I looked for the strain along [010] under uniaxial stress at which PtSnTe4 (P2/m) has a transverse strain of 0.47 %, allowing 0.09 % either way, and used PBEsol in VASP for every run. The settings are limited to -2.4, -1.2, +1.2 and +2.4 %, so any run has to use one of them.

The first run, at +2.4 %, gave -0.82 %. At this point the result was too low. It is known that a crystal that is stretched in one direction usually shrinks across it, and that told me which side to search on. The next setting was -1.2 %, with a result of 0.45 %. Since this lies within the tolerance, no further runs were needed. The search took two runs in total.